### Which of the crystals of three elements has the wanted Young's modulus

Here we look for a crystal among 11 crystals of three elements with a Young's modulus of 226 GPa, within 9 GPa, calculating the Young's modulus with LDA in SIESTA 5.4.2 candidate by candidate.

Here are the candidates together with their volume per atom, as found in earlier calculations.

\begin{tabular}{lrr}
\hline
candidate & structure & volume per atom (Å³) \\
\hline
LiCu3O2 & R-3m & 11.847 \\
LiTaO3 & R3c & 10.182 \\
ZrWS4 & P-6m2 & 18.640 \\
Li2AuPd & Heusler & 12.651 \\
GaBP2 & P-4m2 & 15.344 \\
NbVN2 & P-3m1 & 9.425 \\
Sc2CN & R-3m & 11.525 \\
HfAlCu2 & Heusler & 13.950 \\
Zn3Te2Se & Imm2 & 25.972 \\
Al3As2P & I-4m2 & 21.718 \\
Y3BiCl12 & Im-3m & 35.215 \\
\hline
\end{tabular}

In earlier results for crystals of three elements, the ones with a larger volume per atom mostly had a lower Young's modulus. This serves as a guide for the search.

1. The first candidate is Zn3Te2Se, and its Young's modulus comes out as 63 GPa.
2. To bring the value up, a crystal with a smaller volume per atom is needed. ZrWS4, with a volume per atom of 18.640 Å³, gives 71 GPa.
3. The value falls short, so the search turns to LiTaO3, whose volume per atom is smaller at 10.182 Å³. Its result is 232 GPa.

That matches 226 GPa within the tolerance, so this crystal is the one sought, found after three runs.